# Point defects in crystals that contain silicon: search by defect formation energy

The goal is to find, among 13 point defects in crystals that contain silicon, one with a defect formation energy of 5.2 eV ± 0.3 eV. Each candidate is calculated with PBEsol in the unnamed code.

The maximum shift of a host atom of each candidate is known from earlier calculations:

```
candidate	crystal structure	defect	max. shift of a host atom (Å)
ThOsSi3	I4mm	Th-on-Os antisite, cell of 25 atoms	1.456
UOs2Si2	I4/mmm	Si vacancy, cell of 29 atoms	0.504
ThLaPt4Si4	Cmmm	Si vacancy (site 2 of 2), cell of 29 atoms	0.206
SiGe2Sn	P3m1	Ge-on-Si antisite (next to 1 Ge and 3 Si), cell of 32 atoms	0.044
SiGeO4	I4_1md	Si-on-Ge antisite, cell of 48 atoms	0.080
Si3Ge3N8	Cc	N vacancy (site 6 of 8), cell of 27 atoms	0.178
Si2Ge3C	P3m1	Si-on-Ge antisite (next to 1 C), cell of 54 atoms	0.060
TiSi2	Cmcm	Si vacancy (8-fold site), cell of 29 atoms	0.123
BaPtSi3	I4mm	Pt vacancy, cell of 24 atoms	0.361
ZrSi3Ge2N8	Cc	Si-on-Ge antisite (site 1 of 2), cell of 28 atoms	0.100
Si3Ge3SnC	Pmm2	C vacancy, cell of 31 atoms	0.721
Ti3PtSi4	Pm	Pt vacancy, cell of 31 atoms	0.857
Ti3NbSi3Ge	Pm	Si vacancy (site 2 of 3), cell of 31 atoms	0.109
```

In earlier results for point defects in crystals that contain silicon, the defect formation energy is mostly higher where the maximum shift of a host atom is larger. The search relies on this within these crystals.

1. For the Pt vacancy in BaPtSi3, the first candidate, the calculated defect formation energy is 3.5 eV.
2. Since the value is too low, we choose the C vacancy in Si3Ge3SnC, whose maximum shift of a host atom is larger at 0.721 Å. The result is -0.2 eV.
3. The result for the C vacancy in Si3Ge3SnC moved away from the target, against the rule of thumb, so the maximum shift of a host atom is not all that counts. Since the value is too low, we choose the Th-on-Os antisite in ThOsSi3, whose maximum shift of a host atom is larger at 1.456 Å. The result is 5.4 eV.

This crystal matches the target of 5.2 eV, and the search ends after three runs.